# Ga4TeSe2S (Cm): mean nearest-neighbour distance against biaxial strain in the (001) plane

For Ga4TeSe2S (Cm), the mean nearest-neighbour distance depends on the biaxial strain in the (001) plane. Using rev-vdW-DF2 in VASP, we search for the biaxial strain in the (001) plane that gives 2.5472 Å, within 0.0030 Å. Consider only -2.4, -1.2, 0, +1.2 and +2.4 %, since runs at any other setting are not possible here.

A first calculation at +2.4 % gives 2.5791 Å. The current result is too high. It is known that stretching a crystal usually moves its atoms apart. The search therefore moves to 0 %, which gives 2.5460 Å. The result is within the tolerance of the target value, so no further run is needed. The search took two runs. The exact value 2.5472 Å corresponds, by interpolation between runs, to about +0.09 %.